# Selecting among crystals of four elements by band gap

Calculations with RPBE in GPAW 26.7.0 are used to find, among 16 crystals of four elements, one whose band gap is 2.62 eV within 0.10 eV. Candidates are taken one at a time. Before these calculations, the crystal structures were relaxed with PBEsol.

For every candidate, the mean atomic mass is known in advance:

| candidate | structure | mean atomic mass (u) |
|---|---|---|
| HfSi2GeO8 | P3m1 | 36 |
| Sb2PIO | P4/nmm | 83 |
| SbAsTe2S | Cm | 97 |
| GaIn5As5P | P3m1 | 87 |
| SrHfRu4Si4 | C2/m | 78 |
| HfTa2Nb3C6 | Cm | 74 |
| ScGa2InO6 | R3 | 40 |
| InCuAgPd | P3m1 | 98 |
| MgZnW2O8 | P2 | 49 |
| Ga2CuAgSe4 | I-4 | 78 |
| SrZrAl2O6 | P4/mmm | 33 |
| MgCdTeSe | I2_12_12_1 | 86 |
| Al3Ga5As4P4 | Cm | 53 |
| ZrRuPb2O6 | I4/m | 70 |
| Sr2HfTiO6 | Fm-3m | 50 |
| ZnGa2SnO6 | P-6m2 | 42 |

In earlier results for crystals of four elements, a smaller band gap was mostly found where the mean atomic mass was higher. This relation, limited to crystals of four elements, is used to select candidates.

Beginning with GaIn5As5P, the result is 0.00 eV.

That falls short, so the next candidate is MgZnW2O8, with a lower mean atomic mass of 49 u. The calculation gives 3.14 eV.

Joining the last two results by a straight line gives a mean atomic mass of about 55 u for the target. Al3Ga5As4P4, with 53 u, is the closest of those remaining and gives 1.46 eV.

A linear estimate from the last two results places the target at a mean atomic mass of about 50 u. The nearest remaining candidate is Sr2HfTiO6, at 50 u, which yields 2.65 eV.

This is the crystal sought, as its value is close enough to 2.62 eV.